This search goes through 10 crystals of space group I4/mmm to find one with a minimum direct gap of 0.77 eV, within 0.10 eV. Candidates are calculated one by one with PBEsol, using VASP. All structures had first been relaxed with r2SCAN. The properties were then calculated with another method.

Below, the candidates are listed together with their mean atomic mass, which is known beforehand.

```
candidate  mean atomic mass (u)
Sr3Sn2O7                   51.0
SiO2                       20.0
Sr3Ti2O7                   39.2
Ca4P2O                     34.0
Ag4WO4                     75.5
Ba3Zr2O7                   58.9
Sr3Hf2O7                   61.0
Ba3Zr2S7                   68.2
Zr3HfO8                    48.3
Cs2PdI6                   126.0
```

To decide which candidate to try, we use what is known about crystals of space group I4/mmm. Earlier results show that those with a higher mean atomic mass mostly have a smaller minimum direct gap.

1. The first candidate is Sr3Sn2O7. Its minimum direct gap comes out as 2.70 eV.
2. This is too high, so the next candidate should have a higher mean atomic mass. We take Ag4WO4, whose mean atomic mass is 75.5 u. It gives 0.94 eV.
3. To lower the result, we choose a higher mean atomic mass. The candidate Cs2PdI6 (126.0 u) gives 0.77 eV.

No further crystals need to be checked, because this result is within the tolerance. This crystal is the one that was looked for.